Here we search for the pressure that gives MnTe (NiAs type) a maximum atomic spin moment of 3.5 μB, within 0.1 μB. Each run is a calculation with PBEsol in FLEUR. Only the settings 0, 2, 4 and 6 GPa can be used for the runs, so we have to pick from this list.

The first run, at 0 GPa, gives 3.7 μB. Here is what we know so far: the first run used the end of the range, and its value is too high. The remaining settings all lie on one side of it. Trying 4 GPa next, we get 3.2 μB. With a straight line through the two latest results, we expect the target near 1.6 GPa. The nearest setting we have is 2 GPa, and there we get 3.5 μB. This falls within the tolerance, so the search is finished.